The task is to identify which of 10 crystals that contain arsenic has an effective electron mass of 0.319 mₑ within 0.010 mₑ. Candidates are calculated one after another with LDA, using VASP.

The candidates are listed below together with their band gap, taken from earlier calculations.

| candidate | band gap (eV) |
|---|---|
| Al3In3SbAs2P3 (P31m) | 0.465 |
| Al2In2SbAs3 (Pmm2) | 0.441 |
| In4AsP3 (Pmm2) | 0.313 |
| Cs2Zn2B2As3PO16 (P1) | 3.782 |
| AlGa6InAs6P2 (Cm) | 0.582 |
| Al3In2As3P2 (R3m) | 0.797 |
| PtAs2 (C2/c) | 0.342 |
| Al7AsP6 (R3m) | 1.132 |
| Al6AsP5 (P-4m2) | 1.282 |
| LiAsSe2 (Cm) | 0.327 |

Earlier results for crystals that contain arsenic show that those with a larger band gap mostly have a larger effective electron mass. This was used to guide the choice of candidates.

The search is started with Al3In3SbAs2P3, which gives 0.115 mₑ. With the result below the target, Al7AsP6 is selected next for its larger band gap of 1.132 eV. This yields 0.316 mₑ. This crystal is thus the one sought, and no further candidates were calculated. In total, two runs were made.